Which of the crystals of space group Fm-3m that contain arsenic has the wanted density

I was looking for one among 10 crystals of space group Fm-3m that contain arsenic with a density of 7.212 g/cm³, to within 0.100 g/cm³. Each candidate was calculated in turn in the unnamed code using PBE.

I already had the mean atomic mass for all candidates:

<table>
<tr><th>candidate</th><th>mean atomic mass (u)</th></tr>
<tr><td>Sn3As</td><td>107.8</td></tr>
<tr><td>LiGe6As8</td><td>69.5</td></tr>
<tr><td>Si3As</td><td>39.8</td></tr>
<tr><td>Sc3As</td><td>52.4</td></tr>
<tr><td>As</td><td>74.9</td></tr>
<tr><td>Au3As</td><td>166.5</td></tr>
<tr><td>Ga7As</td><td>70.4</td></tr>
<tr><td>TiNbAs6</td><td>73.8</td></tr>
<tr><td>InAs3</td><td>84.9</td></tr>
<tr><td>As3F</td><td>60.9</td></tr>
</table>

For crystals of space group Fm-3m that contain arsenic, a higher mean atomic mass had mostly gone with a higher density in earlier results. I chose candidates with that in mind. First I calculated Au3As. Its density was 14.910 g/cm³. Since the value was too high, I went for InAs3, with a lower mean atomic mass of 84.9 u. It came out at 6.769 g/cm³. The result was below the target, so the next candidate needed a higher mean atomic mass. I chose Sn3As (107.8 u), which gave 7.260 g/cm³. Since that was close enough to 7.212 g/cm³, this crystal was the one sought.